The aim here is to find the share of P replaced by Ge that gives TaNbP2 (Cm) a lattice parameter a of 15.0449 Å within 0.0070 Å. All calculations were done with PBEsol in the unnamed plane-wave code. Only 0, 5.56, 8.33 and 16.67 % can be used as settings.

I started at 8.33 %, which gives 15.0923 Å.
Because the result is too high and a single point gives no direction, the next run was at 5.56 %. It yields 15.0738 Å.
Drawing a straight line through the two most recent results puts the target at roughly 1.2 %. The nearest setting I can use is 0 %. It gives 15.0465 Å.
This falls within the tolerance, which ends the search after three runs.